The task is to find which of 11 crystals of space group I-4m2 comes to an elastic constant C12 of 27.9 GPa, allowing 2.0 GPa. The candidates are calculated with PBEsol in VASP 6.6.1, one at a time. The table below lists the formation energy of each candidate, taken from earlier calculations.

\begin{tabular}{lr}
\hline
candidate & formation energy (eV/atom) \\
\hline
Zn4CdSe3S2 & -0.681 \\
Al2InAs3 & -0.342 \\
ZrHfGe2O8 & -2.690 \\
Al2GaSbAs2 & -0.253 \\
Al2InP3 & -0.438 \\
Si3Ge5Sn2 & 0.067 \\
Al2InN3 & -0.955 \\
YTaSi2O8 & -3.073 \\
Al2GaAs3 & -0.393 \\
Zn2CdSe3 & -0.618 \\
ScTaSiGeO8 & -2.755 \\
\hline
\end{tabular}

For crystals of space group I-4m2, previous calculations suggest that a higher formation energy usually goes together with a smaller value of the elastic constant C12. The search made use of this trend.

For the first candidate, Al2GaSbAs2, the calculated elastic constant C12 is 25.2 GPa. This is too low, so the next candidate has a lower formation energy: Al2GaAs3, with −0.393 eV/atom. It gives 27.9 GPa. The result is within the tolerance, which means this crystal is the answer, found after two runs.